**Search for a target formation energy among crystals that contain niobium**

Aim: find which of 9 crystals that contain niobium reaches a formation energy of -2.9338 eV/atom, give or take 0.1000 eV/atom. Method PBEsol, program GPAW 26.7.0, one crystal at a time. For each candidate the mean nearest-neighbour distance is already known from earlier calculations, as follows.

| candidate | mean nearest-neighbour distance (Å) |
|---|---|
| Nb3Al2W3 (R32) | 2.592 |
| HfNbCN (P3m1) | 2.220 |
| TaNbSb2 (Imm2) | 2.768 |
| Sc2TaNbO8 (P2) | 1.944 |
| Rb2NbAsP (Immm) | 2.821 |
| MgNb6In (Pm-3) | 2.664 |
| Nb8Ni2SiSb (P422) | 2.552 |
| Ta3Nb3Al2 (Pmm2) | 2.612 |
| Ta2NbWP4 (P3m1) | 2.494 |

Among crystals that contain niobium, a larger mean nearest-neighbour distance has mostly gone with a higher formation energy in earlier results, so I let the mean nearest-neighbour distance guide my choice.

Run 1 is TaNbSb2, giving -0.1281 eV/atom.

The result is too high. Next is Sc2TaNbO8, with a mean nearest-neighbour distance of 1.944 Å, which is smaller. It gives -3.2103 eV/atom.

Below target, so I go to HfNbCN, with a larger mean nearest-neighbour distance of 2.220 Å, and get -1.1739 eV/atom.

Stopping the search. The rule I followed, together with the results so far, points to a mean nearest-neighbour distance between 1.944 Å and 2.220 Å for the crystal I am after. I have no untried candidate in that window. Of everything I computed, Sc2TaNbO8 came closest, at -3.2103 eV/atom.